## A hunt through crystals of space group R-3m for a given density

There are 13 crystals of space group R-3m to choose from. We want one with a density of 6.09 g/cm³, give or take 0.20 g/cm³. Each candidate is calculated in turn with PET-OMat-S+D3(BJ) in UPET.

The mean atomic mass of every candidate is already known. The table lists it.

| candidate | mean atomic mass (u) |
|---|---|
| Zr3Si3N8 | 34 |
| Ti3Si3N8 | 24 |
| ScInN2 | 47 |
| Sc4C3 | 31 |
| Hf5GeN8 | 77 |
| LiScS2 | 29 |
| SiGe5N8 | 36 |
| AlAgO2 | 42 |
| CdBr2 | 91 |
| MgPbN2 | 65 |
| Hf3Si3N8 | 52 |
| ZrNCl | 47 |
| MnPbI4 | 128 |

Earlier results give a useful hint, at least for crystals of space group R-3m. The mean atomic masses and densities mostly move together. So a candidate with a higher mean atomic mass likely has a higher density.

The search begins with ScInN2. The calculation gives 6.52 g/cm³. Too high. AlAgO2 has a lower mean atomic mass, namely 42 u, so it comes next. It gives 6.27 g/cm³. So the search has found its crystal. It took two runs.